Among 9 crystals that contain titanium, a crystal with a band gap of 2.25 eV, within 0.03 eV, was sought by calculating the band gap of one candidate after another with PBE+rVV10L+U in VASP 6.6.1. The crystal structures used in these calculations had previously been relaxed with PBE. Each candidate's mean atomic mass, which is known in advance, appears in the following table.

```
candidate          structure  mean atomic mass (u)
SrTiO3      cubic perovskite                 36.70
SrZrTiPbO6             F-43m                 52.99
ZrTiPb2O6             P4/mmm                 64.95
SrTiO3              P6_3/mmc                 36.70
HfTiPb2O6             P4/mmm                 73.68
TiSnPb2O6             P4/mmm                 67.70
TiTa3O8               P4/mmm                 59.89
TiZn2GeO6                 R3                 34.73
SrTiO3                I4/mcm                 36.70
```

In earlier results for crystals that contain titanium, the band gap mostly falls as the mean atomic mass rises, and this relation guided which candidate came next. The first candidate is SrTiO3 (I4/mcm), whose band gap comes out as 2.43 eV. The result lies above the target, and the search moves to a higher mean atomic mass. For SrZrTiPbO6 (52.99 u) the calculation yields 2.87 eV. With SrZrTiPbO6, the result moved away from the target despite the rule of thumb, a sign that the mean atomic mass does not account for everything. Since the value exceeds the target, the next candidate is ZrTiPb2O6, whose mean atomic mass is higher at 64.95 u. Its result is 2.26 eV. Its result meets the target of 2.25 eV within the tolerance, which identifies it as the crystal sought.